We want to find the pressure at which H4SeC7 (Pbca) has an effective hole mass of 1.020 mₑ, allowing 0.020 mₑ either way. Each run is a calculation with rVV10 in the unnamed plane-wave code. Runs are available at 0, 1, 2 and 4 GPa and at no other settings.

Starting at 2 GPa, the calculation returns 1.154 mₑ.

We are above the target, so we need a second point to see the trend. At 0 GPa we get 1.502 mₑ.

Wrong way. The next run goes to the other side, at 4 GPa, and yields 1.008 mₑ.

That is within the tolerance, and no further runs are needed.

If we interpolate between our runs, the setting that gives exactly 1.020 mₑ is about 3.84 GPa.

The runs described so far are summarised below, in the order in which they were done.

```
pressure (GPa)  hole mass (mₑ)
2                        1.154
0                        1.502
4                        1.008
```